### Finding the share of S replaced by Se at which PbS (rock salt) reaches a target maximum zone-centre vibration frequency

We want the share of S replaced by Se at which PbS (rock salt) has a maximum zone-centre vibration frequency of 107 cm⁻¹. A tolerance of 2 cm⁻¹ is allowed. The runs use PET-OMAD-S in UPET. Runs are possible only at 0, 25, 50, 75 and 100 %.

Starting at 25 % gives 101 cm⁻¹. Too low. With one point the direction is unclear. A second run at 75 % gives 83 cm⁻¹. From the last two runs, a linear estimate gives about 8 %. The closest setting we can use is 0 %. This gives 106 cm⁻¹. Close enough. The search stops after three runs.